### Searching crystals that contain tellurium for a wanted bulk modulus

Our aim was to find a candidate among 13 crystals that contain tellurium with a bulk modulus within 0.40 GPa of 53.67 GPa. The calculations were done one crystal at a time in VASP with r2SCAN.

For each candidate, the volume per atom is known from previous calculations:

| candidate | volume per atom (Å³) |
|---|---|
| Cd2TeSe (Pmn2_1) | 32.0 |
| Mg2TeSe (I-42d) | 29.7 |
| Sn2TeS (P4/mmm) | 28.8 |
| In2Ag2TeSe3 (C2) | 29.5 |
| CdTe (P6_222) | 31.5 |
| GaTe (rock salt) | 25.2 |
| Sn2Te3Se (R-3m) | 32.4 |
| Cd4TeSe3 (Pmm2) | 30.4 |
| GaInTe2 (P4/mmm) | 27.9 |
| SnPb3Te4 (Pm-3m) | 34.3 |
| Hg4TeSe3 (P3m1) | 31.2 |
| HgTe (wurtzite) | 35.6 |
| MgBeCd2Te4 (P3m1) | 31.7 |

Previous results for crystals that contain tellurium suggest that the volume per atom and the bulk modulus tend to move in opposite directions: a larger volume per atom mostly means a lower bulk modulus. We let this guide our choice.

For HgTe, our first candidate, we get a bulk modulus of 39.63 GPa.

The result is too low. Mg2TeSe, with a volume per atom of 29.7 Å³, is a candidate with a smaller volume per atom, and it gives 43.70 GPa.

Since this is too low, the next candidate should have a smaller volume per atom. We chose GaInTe2 (27.9 Å³) and got 48.75 GPa.

A linear estimate based on the last two results gives a volume per atom of about 26.1 Å³. Of the remaining crystals, GaTe is closest at 25.2 Å³, and its result is 53.71 GPa.

This crystal fits the target of 53.67 GPa, and the search ends after four runs.